Calculations with PET-OMat-S+D3(BJ) in UPET are used to find at which share of Si replaced by Ag the lattice parameter c of SiC (P6_3mc) equals 10.0970 Å, within 0.0200 Å. Calculations are available only at 0, 2.78, 6.25 and 25 %.

The calculation at 6.25 %, the first in the series, gives 10.1795 Å. The result lies above the target. Since one run cannot show the direction, a second one is made at 2.78 %. It yields 10.0975 Å. The target is reached within the tolerance, and the search finishes here.